Using PBEsol in VASP 6.6.1, the density was calculated for one candidate at a time, to find which of 11 crystals that contain copper reaches 10.81 g/cm³, within 0.30 g/cm³.

We already know the mean atomic mass for all candidates, as shown below.

| candidate | structure | mean atomic mass (u) |
|---|---|---|
| Cu2Pt | CdI2 type | 107 |
| Cu12Sn3Sb | Pmm2 | 78 |
| In2NiCu2Ag3 | Amm2 | 92 |
| CuBi | R-3m | 136 |
| CuAuBiSb | P3m1 | 148 |
| Cu6Sb3As | R-3m | 82 |
| ZnGa2CdCu2S6 | P1 | 53 |
| Cs2InCuCl6 | P-3m1 | 66 |
| Ti2CuPt | P4mm | 89 |
| CoCu5 | R-3m | 63 |
| NiCuAg2Sn2 | Immm | 96 |

Earlier data on crystals that contain copper point the way here. Those with a higher mean atomic mass mostly show a higher density.

Starting with Cs2InCuCl6, the calculated density is 3.95 g/cm³.

Since the value is too low, the next candidate should have a higher mean atomic mass. That is CuAuBiSb, at 148 u, and it yields 11.21 g/cm³.

A straight line through the last two results puts the target at a mean atomic mass of about 143 u. Of the crystals left, CuBi comes nearest (136 u), and it gives 10.75 g/cm³.

That matches the target of 10.81 g/cm³, and the search ends with this crystal.